This search varies the shear strain ε_xy for BeTe (zinc blende). The target minimum direct gap is 3.54 eV, within 0.01 eV. Each run is a calculation with PBEsol in the unnamed plane-wave code. Only the settings 0, +0.29, +0.57, +0.86, +1.14, +1.43, +1.71 and +2 % can be computed.

The first run, at 0 %, gives 3.61 eV. Run 1 was at an end of the available range. The value was too high. The search continues on the one remaining side. Setting +0.86 % gives 3.45 eV. The last two runs define a straight line. It meets the target near +0.38 %. The closest setting is +0.29 %, which gives 3.56 eV. The target falls between the runs at +0.29 % and +0.86 %. The run at +0.57 % lies between them. It gives 3.51 eV. The target 3.54 eV falls between two neighbouring settings, +0.29 % and +0.57 %. Neither result is within the tolerance. The search stops here. The nearest result comes from +0.29 % and is 3.56 eV. Interpolating linearly, the target would be reached at about +0.40 %.